We look for the biaxial strain in the (001) plane that brings the volume per atom of Zr3TiPt4Si4 (Pm) to 16.372 Å³, within 0.030 Å³, calculating each setting with r2SCAN in the unnamed code. The settings available for the runs are -1, 0, +1 and +2 %, and no others.

The first run, at +1 %, gives 16.175 Å³.

So far the result is too low. We know that stretching a crystal usually gives it more volume, so the next run uses +2 %. It gives 16.390 Å³.

That result is close enough to the target of 16.372 Å³, and we stop after two runs.

If exactly 16.372 Å³ were needed, interpolation between the runs points to about +1.92 %.